**Cd4TeS3 (Amm2): adjusting share of S replaced by Se to reach a set mean nearest-neighbour distance**

Task: find the share of S replaced by Se at which the mean nearest-neighbour distance of Cd4TeS3 (Amm2) reaches 2.6133 Å, within 0.0030 Å. Calculations with PBE in VASP answer this. The available settings are 0, 33.3, 66.7 and 100 %, and nothing in between can be run.

Run one: 66.7 %, giving 2.6513 Å. Above target. A second run at 0 % is needed to see the direction, and it gives 2.6071 Å. Results at 0 % and 66.7 % bracket the target. The next run is at 33.3 %, in between, giving 2.6210 Å. Between 0 % and 33.3 %, two neighbouring settings, the result passes 2.6133 Å. Neither is close enough. 0 % is nearest, with 2.6071 Å. By a straight line, the target would be reached at about 15 %.